The task is to find the biaxial strain in the (0001) plane at which RbNiCl3 (P6_3/mmc) has a maximum zone-centre phonon frequency without LO shift of 301.42 cm⁻¹, within 0.40 cm⁻¹. I use PBEsol in VASP for the calculations. Keep in mind that the calculations cover just -3, -2, -1 and 0 %. Values in between were not computed.

The first calculation is at 0 %. It gives 292.77 cm⁻¹.

Too low on the first run, at a setting that cannot be pushed further: so the remaining candidates all lie on one side. The next run uses -2 % and gives 298.02 cm⁻¹.

A straight line through the last two runs reaches the target at about -3.3 %. The nearest setting available is -3 %, and it gives 301.55 cm⁻¹.

This meets the target of 301.42 cm⁻¹ within the tolerance, and the search stops.